This section describes a search: at which strain along [001] under uniaxial stress does the Fermi velocity of ZnNi (CsCl type) come to 5.33 ×10⁵ m/s, within 0.03 ×10⁵ m/s? The calculations were done with PBE, using FLEUR. Only the settings -3.6, -2.4, -1.2 and 0 % can be computed, and the search is restricted to these values.

The search begins at 0 %, with a result of 4.69 ×10⁵ m/s. Since the first run, at the very edge of the range, fell short of the target, the search could only move one way. The run at -1.2 % followed and returned 4.76 ×10⁵ m/s. The last step went the right way but not far enough, so we go on to -2.4 %. It gives 4.98 ×10⁵ m/s. A linear estimate from the last two runs puts the target near -4.3 %. We run at -3.6 %, the closest setting available, and get 5.33 ×10⁵ m/s. The result lies within the tolerance, which completes the search after four runs.

The table below lists all of the runs described above, in the order in which they were made.

```
strain (%)	mean Fermi velocity (×10⁵ m/s)
0	4.69
-1.2	4.76
-2.4	4.98
-3.6	5.33
```